Finding the share of Se replaced by S at which Bi2Se3 (Pnma) reaches a target formation energy

The task is to tune the share of Se replaced by S for Bi2Se3 (Pnma) until its formation energy is -0.395 eV/atom, give or take 0.002 eV/atom. Each run is a PBEsol calculation in VASP 6.6.1. The setting is limited to a fixed set. It can take 0, 33.3, 66.7, 83.3 and 100 %, and nothing in between.

At 66.7 %, the first run gives -0.383 eV/atom. The value is too high. We do not yet know the direction, so we try 33.3 %. This gives -0.362 eV/atom. Draw a straight line through the last two points. It hits the target near 86 %. The next run is at 83.3 % and gives -0.388 eV/atom. The linear estimate from the last two runs is about 97 %. We take 100 %, the closest available setting. The result is -0.395 eV/atom. The tolerance is met, and no further run is needed.

Below are all the runs from above. They appear in the order in which they were made.

| share replaced (%) | formation energy (eV/atom) |
|---|---|
| 66.7 | -0.383 |
| 33.3 | -0.362 |
| 83.3 | -0.388 |
| 100 | -0.395 |